Searching sheets that contain selenium for a wanted ionisation energy

We looked for a crystal with an ionisation energy of 5.72 eV, give or take 0.03 eV, among 8 sheets that contain selenium. Candidates were calculated one by one with r2SCAN+D4 in VASP 6.6.1. The structures used here come from an earlier relaxation with r2SCAN+D3(BJ).

The table below lists the band gap of each candidate, as found in earlier calculations.

```json
[
  {"candidate": "BiSbTe2Se", "form": "single layer", "band gap (eV)": 1.0},
  {"candidate": "Sb2Se3", "form": "2 layers", "band gap (eV)": 0.5},
  {"candidate": "In4Se3S", "form": "2 layers", "band gap (eV)": 1.6},
  {"candidate": "Bi2TeSe2", "form": "3 layers", "band gap (eV)": 1.1},
  {"candidate": "Sb4Te3Se3", "form": "single layer", "band gap (eV)": 0.8},
  {"candidate": "BiSbTeSe2", "form": "2 layers", "band gap (eV)": 0.9},
  {"candidate": "TeSeO6", "form": "2 layers", "band gap (eV)": 3.0},
  {"candidate": "GaSe", "form": "2 layers", "band gap (eV)": 2.1}
]
```

Among sheets that contain selenium, a larger band gap has mostly gone with a higher ionisation energy in earlier results, and the search uses that as a guide. First up is Sb4Te3Se3. Its ionisation energy comes out at 5.24 eV. The result is below the target, so the next candidate should have a larger band gap. BiSbTe2Se, with 1.0 eV, comes out at 5.30 eV. Going by a linear estimate through the last two results, the target needs a band gap of about 2.4 eV. Next is GaSe, closest at 2.1 eV, which gives 5.70 eV. That matches the target of 5.72 eV, so the search ends here.